**Adjustment of the pressure for a chosen lattice parameter b of HfTi2SiO8 (Pmmm)**

Calculations with VASP at the r2SCAN level were used to find the pressure for which the lattice parameter b of HfTi2SiO8 (Pmmm) lies within 0.0040 Å of 6.4363 Å. I could run the calculations only at the following settings: 0, 2.5, 5 and 7.5 GPa.

The starting point was 0 GPa, where the value came out as 6.4642 Å. The last result was too high, and because pressure usually shortens the lattice parameters, the following run used 5 GPa. It returned 6.4140 Å.

According to a linear estimate, the target lies at about 2.8 GPa. The run at 2.5 GPa, as close to this as the settings allow, gave 6.4382 Å. With this value inside the tolerance, I ended the search, having made three runs.